Problem: for Cd2Pb3Te5 (C2/m), which share of Te replaced by Se brings the mean nearest-neighbour distance to 2.846 Å within 0.005 Å? Each trial is a PBEsol calculation in GPAW. Runs are possible only at 0, 20, 60, 80 and 100 %.

A first run at 20 % yields 2.971 Å. The value is above the target, but one point gives no direction. A second run at 0 % gives 3.026 Å. Drawing a straight line through the last two points puts the target near 65 %. We run the nearest setting, 60 %, and get 2.880 Å.

A straight line through the last two runs reaches the target at about 74 %. The nearest available setting is 80 %, which gives 2.854 Å. Right direction, but not far enough. Going on to 100 % gives 2.831 Å. The search ends without a match: 80 % and 100 % are neighbouring settings whose results bracket 2.846 Å, yet both miss the tolerance. Closest is 80 % (2.854 Å). Linear interpolation places 2.846 Å at about 87 %.